This search sought the biaxial strain in the (001) plane giving GaInP2 (P-4m2) a minimum direct gap of 0.984 eV, within 0.009 eV. All runs used PBEsol with VASP. Runs were possible only at -2.4, -1.2, 0, +1.2 and +2.4 %.

The first run, at +2.4 %, gave 0.804 eV. An initial value below the target, obtained at the limit of the range, left settings on only one side to try. Next was 0 %: 0.907 eV. Since the last step had not gone far enough, the search continued to -1.2 %, which gave 0.950 eV. A straight line through the two latest runs gave about -2.1 % for the target, so the next run was at -2.4 %, the closest available. It gave 0.985 eV. This was within the tolerance, and the search for 0.984 eV ended after four runs.